Finding the pressure at which B3AsPN (Cm) reaches a given lattice parameter a

Which pressure gives B3AsPN (Cm) a lattice parameter a of 15.7478 Å, within 0.0100 Å? Runs with GFN1-xTB in tblite 0.8.0 settle the question. Calculations are available only at the following settings: 0, 2.5, 5 and 10 GPa.

The first run, at 0 GPa, gives 15.9811 Å. The result is too high, and because pressure usually shortens the lattice parameters, the next setting is 5 GPa. It yields 15.8588 Å. Drawing a straight line through the last two results puts the target near 9.5 GPa. At 10 GPa, the nearest setting, the value is 15.7456 Å. The result meets the target of 15.7478 Å within the tolerance, so no further run is needed. The search took three runs.

The runs appear in the table below in the order in which they were carried out.

| pressure (GPa) | a (Å) |
|---|---|
| 0 | 15.9811 |
| 5 | 15.8588 |
| 10 | 15.7456 |